Screening of crystals that contain yttrium for a chosen effective electron mass

Target: an effective electron mass of 1.30 mₑ, within 0.05 mₑ. Candidates: 11 crystals that contain yttrium. Each is calculated in turn with r2SCAN in Quantum ESPRESSO. The calculations used structures relaxed earlier with PBE. Earlier calculations give the band gap for every candidate. The table lists them.

| candidate | structure | band gap (eV) |
|---|---|---|
| YScB2O6 | R-3 | 5.184 |
| YAlO3 | P3m1 | 3.243 |
| LaYCl6 | P-3 | 4.713 |
| Y4ZrHfO10 | Amm2 | 4.720 |
| LaYAl2O6 | R32 | 5.279 |
| LaYSc2O6 | P-3m1 | 3.751 |
| LaYBr3Cl3 | P3 | 4.049 |
| SrYTaZnO6 | F-43m | 3.111 |
| LaYBr6 | P-6 | 3.559 |
| LaYCl6 | P-6 | 4.750 |
| LaYBr3Cl3 | P-6 | 4.047 |

Guide for the search: earlier results for crystals that contain yttrium. In these, the effective electron mass is mostly larger where the band gap is larger.

The search starts with LaYAl2O6. The calculated effective electron mass is 1.78 mₑ. The last result is too high. A crystal with a smaller band gap is next. This is LaYCl6 (P-3), with a band gap of 4.713 eV. It gives 1.45 mₑ. Too high. The next pick is LaYBr3Cl3 (P3), whose band gap is smaller, at 4.049 eV. It gives 1.25 mₑ. This crystal matches the target of 1.30 mₑ. The search is complete after three runs.